Finding the biaxial strain in the (10-10) plane that gives GaInP2 (P3m1) a chosen volume per atom

The question is which biaxial strain in the (10-10) plane brings the volume per atom of GaInP2 (P3m1) to 23.810 Å³, within 0.040 Å³. Calculations with GFN1-xTB in tblite 0.8.0 answer it. The set of possible settings is limited to -2.25, -1.5, -0.75 and 0 %.

The search starts at -2.25 %. The result is 23.512 Å³. So far the result is too low. Since stretching a crystal usually gives it more volume, the next setting is -0.75 %. It gave 23.926 Å³. The linear estimate from the last two runs is about -1.17 %. The closest setting on offer is -1.5 %. The result is 23.718 Å³. The search finds no suitable setting. -1.5 % and -0.75 % are adjacent, and 23.810 Å³ lies between their results. Both miss the tolerance. The best of the two is -1.5 %, at 23.718 Å³. A linear estimate places the target at about -1.17 %.